Target: a density of 13.606 g/cm³ for HfN (rock salt), within 0.050 g/cm³. I vary the share of N replaced by C and calculate with PBE, using Quantum ESPRESSO. The available settings are 0, 25, 50, 75 and 100 %, and nothing in between.

At 50 % the result is 13.084 g/cm³.
Below the target. To find the direction, I add a run at 75 %. It gives 12.822 g/cm³.
A linear estimate gives about 0 %. I take 0 %, the nearest setting, and get 13.628 g/cm³.
This is close enough to 13.606 g/cm³. The search ends after three runs.